# Finding the biaxial strain in the (001) plane that gives HfC (rock salt) a desired mean nearest-neighbour distance

Here the question is at which biaxial strain in the (001) plane the mean nearest-neighbour distance of HfC (rock salt) comes to 2.28 Å (within 0.01 Å). Calculations with PBEsol in CP2K 2026.2 provide the answer. Runs are available at -3, -2, -1 and 0 % and at no other settings.

The first run, at 0 %, gives 2.30 Å. The value so far is too high. Since stretching a crystal usually moves its atoms apart, the next run moved to -2 %, which gave 2.26 Å. A straight line through the last two runs reaches the target at about -1.0 %. The nearest available setting is -1 %, which gives 2.28 Å. This is close enough to 2.28 Å to satisfy the tolerance, and the search stops at this point.